### Identifying which of the crystals of three elements meets a set minimum direct gap

Among 14 crystals of three elements, a crystal with a minimum direct gap of 3.39 eV, within 0.10 eV, was sought. Candidates were calculated one after another using PBE+D4 in CP2K 2026.2. The following values of volume per atom, one per candidate, came from earlier calculations.

```
candidate	structure	volume per atom (Å³)
Al2SeS	P-6m2	22.784
Sb2Te2Se	R3m	29.956
Ga2AsP	P3m1	21.538
In2SeS	P-3m1	27.920
Al3SbAs2	I-4m2	24.825
Al3BN4	P-43m	9.197
NaBiO2	C2/c	15.440
MgZnO2	P-4m2	12.223
MgZnSe2	Cm	24.751
CdHgS2	P-4m2	25.726
Ca4Sb2O	I4/mmm	25.462
Li4SeS	R-3m	16.444
CsCaF3	cubic perovskite	19.228
Mg2SeS	P-4m2	24.705
```

Earlier results for crystals of three elements showed that those with a larger volume per atom mostly had a smaller minimum direct gap. This guided the choice of candidates.

Ga2AsP was calculated first and gave 0.86 eV. The value was too low. The search moved to a smaller volume per atom with MgZnO2 (12.223 Å³), which gave 1.79 eV. To bring the value up toward the target, Al3BN4 was taken next for its smaller volume per atom of 9.197 Å³. The result was 3.38 eV. This crystal was within the tolerance of the target, and the search ended after three runs.